**Finding the thickness of a film with (001) faces that gives KNaTe (Pnma) a chosen electron affinity**

The thickness of a film with (001) faces is varied until the electron affinity of KNaTe (Pnma), calculated with PBE+D4 in CP2K, lies within 0.020 eV of 1.746 eV. The crystal structures come from an earlier relaxation with PBE. Calculations are available only at 4.7, 9.4, 14.1 and 18.7 Å.

The first run, at 4.7 Å, gives 1.313 eV. Too low at the end of the range: the first run leaves only one side to search. Running 14.1 Å next gives 1.806 eV.

With the target bracketed by 4.7 Å and 14.1 Å, the next run, at 9.4 Å, gives 1.738 eV. That is close enough to 1.746 eV. The search needed three runs in all.